Calculations with PET-OMAD-S in UPET 0.3.1 were run for AlInAs2 (R3m) to find the biaxial strain in the (0001) plane giving a volume per atom of 25.057 Å³, within 0.090 Å³. The available settings were -2.4, -1.2, 0, +1.2 and +2.4 %, and no runs were made at other values.

The search began with a run at 0 % and a result of 25.478 Å³.

The result was too high, and it is known that stretching a crystal usually gives it more volume. The search therefore moved to -1.2 %, which gave 25.042 Å³.

With this result inside the tolerance, the search was complete after two runs.

Interpolating between the runs, exactly 25.057 Å³ would have been reached at about -1.16 %.